Among 13 crystals that contain nickel, we seek one whose density is 6.39 g/cm³ within 0.20 g/cm³, calculating candidates one by one with LAK in VASP 6.6.1. The table below gives the mean atomic mass of each candidate, which is known in advance.

```
candidate           mean atomic mass (u)
NiPdGe2 (Pmn2_1)                    77.6
Ti2TaNi2Si3 (Pm)                    59.8
Al2Ni (P-62m)                       37.6
NiRu3Si8 (Pm-3m)                    48.9
YNiGe3 (Cmmm)                       73.1
AlNi (CsCl type)                    42.8
Al4Ni3Rh (Im-3m)                    48.4
CoNi3 (Cu3Au type)                  58.8
Ni2WMo (Pmm2)                       99.3
NiRu (CsCl type)                    79.9
NiSn (CsCl type)                    88.7
NiCu (R-3m)                         61.1
FeNi (CsCl type)                    57.3
```

Among crystals that contain nickel, a higher mean atomic mass has generally gone together with a higher density in earlier results. The search makes use of this.

The first candidate is NiSn, whose density comes out at 8.83 g/cm³. Being too high, the result points towards a lower mean atomic mass. The choice falls on YNiGe3 (73.1 u), which gives 6.53 g/cm³. This is the crystal that was looked for, and no further candidates need be examined.